### Which of the crystals that contain cadmium has the volume per atom we want

We have 10 crystals that contain cadmium and want one whose volume per atom is 23.75 Å³, give or take 0.70 Å³. We calculate the volume per atom for one candidate after another with PBEsol in VASP 6.6.1. We start with what we have, the mean atomic mass of every candidate:

```json
[
  {"candidate": "Cd4Hg4Te7Se (P3m1)", "mean atomic mass (u)": 139.01},
  {"candidate": "Mg2ZnCd3S6 (P2/m)", "mean atomic mass (u)": 53.63},
  {"candidate": "MgSc4CdO8 (F-43m)", "mean atomic mass (u)": 31.75},
  {"candidate": "Cd2PbSe3 (P3m1)", "mean atomic mass (u)": 111.49},
  {"candidate": "CaCd3 (Cu3Au type)", "mean atomic mass (u)": 94.33},
  {"candidate": "Mg8Cd2TeSeS8 (Pm)", "mean atomic mass (u)": 44.12},
  {"candidate": "Li4CdRh2Pb (R3m)", "mean atomic mass (u)": 69.15},
  {"candidate": "ZnCdSnO3 (P3m1)", "mean atomic mass (u)": 57.42},
  {"candidate": "MgZnCd2S4 (Cm)", "mean atomic mass (u)": 55.34},
  {"candidate": "Mg2Cd3O5 (R3m)", "mean atomic mass (u)": 46.58}
]
```

If we look at earlier results for crystals that contain cadmium, a higher mean atomic mass mostly comes with a larger volume per atom. We choose the next candidate with that in mind.

We try MgZnCd2S4 first and find 22.78 Å³.

That lands too low. We choose ZnCdSnO3, which has a higher mean atomic mass of 57.42 u, and get 15.15 Å³.

The rule of thumb fails for ZnCdSnO3, whose result moves away from the target. We note that mean atomic mass isn't all that counts and keep going. Since we're below the target, we try CaCd3, with its higher mean atomic mass of 94.33 u. It gives 23.65 Å³.

This crystal fits 23.75 Å³, and the search ends here after three runs.